Search over pressure for a chosen lattice parameter c of ZrW2Mo (P2/m)

The target is a lattice parameter c of 5.309 Å for ZrW2Mo (P2/m), with a tolerance of 0.006 Å. The setting varied is the pressure. Each run uses PBE in VASP 6.6.1. Calculations are available only at 0, 5, 10 and 20 GPa.

Run 1 is at 10 GPa and gives 5.278 Å. A result that is too low calls for a change of setting. The change is chosen because pressure usually shortens the lattice parameters. 0 GPa is taken next. It yields 5.347 Å. By a straight line through the last two results, the target lies at about 5.5 GPa. Of the available settings, 5 GPa is nearest. It yields 5.311 Å. The tolerance is met. The search took three runs in total.